Here we search for a maximum atomic spin moment of 2.7 μB, within 0.1 μB, among 13 crystals that contain oxygen. Candidates are calculated one at a time with vdW-DF-C09 in SIESTA. The atomic positions and cell shapes were relaxed with r2SCAN first.

We start from the density of states near the Fermi level of each candidate, which earlier calculations provide. The values are collected below.

| candidate | DOS within 0.2 eV of the Fermi level (states/eV per atom) |
|---|---|
| SrZrVPbO6 (F-43m) | 0.327 |
| Ti2FeNiO6 (R3) | 0.673 |
| Mn4C3O (R-3m) | 0.717 |
| CrO2 (P4_2/mnm) | 0.249 |
| SrCaRu2O6 (Imm2) | 0.587 |
| SrCaZrVO6 (F-43m) | 0.313 |
| SrRuO3 (Imma) | 0.518 |
| Ba2ZrRuO6 (P4/mmm) | 0.434 |
| KRu2BiO6 (Imm2) | 0.612 |
| BaSrZrVO6 (F-43m) | 0.326 |
| Mn2FeNiO6 (R3) | 0.570 |
| VO2 (P4_2/mnm) | 0.506 |
| SrMgZrVO6 (F-43m) | 0.278 |

Earlier results tell us something useful here: among crystals that contain oxygen, the maximum atomic spin moment is mostly larger when the density of states near the Fermi level is higher. The choice of candidates follows this trend.

First we calculate SrZrVPbO6 and obtain 0.9 μB.

The result is below the target. We therefore pick a crystal with a higher density of states near the Fermi level, SrCaRu2O6 (0.587 states/eV per atom), and get 1.2 μB.

That is too low, so the next candidate should have a higher density of states near the Fermi level: Mn4C3O, with 0.717 states/eV per atom. It gives 2.7 μB.

We are within the tolerance now, so the search stops here with this crystal after three runs.